### Target mean nearest-neighbour distance for TiTaCoRu (P4mm): scan of biaxial strain in the (110) plane

Sought: the biaxial strain in the (110) plane at which TiTaCoRu (P4mm) has a mean nearest-neighbour distance of 2.6289 Å, within 0.0010 Å. Calculations with PBE in VASP. The available settings are limited to 0, +1, +2 and +3 %.

At 0 %: 2.6452 Å. The first run used the extreme setting, and its value was too high, so only settings on one side remain. Next is +2 %, giving 2.6293 Å. That matches 2.6289 Å within tolerance, and the search stops here, after two runs.